The aim is to find the pressure for which Cd3Hg2Te5 (R3m) has a lattice parameter a of 4.59 Å, to within 0.01 Å. Calculations with r2SCAN, carried out in VASP, serve this purpose. Calculations can be performed only at the following settings: 0, 0.5, 1 and 1.5 GPa.

An initial calculation at 1 GPa yields 4.61 Å. The result so far is too high. The relation that pressure usually shortens the lattice parameters determines the side on which the search continues, and the calculation at 1.5 GPa yields 4.59 Å. This value lies within the tolerance, and the search concludes.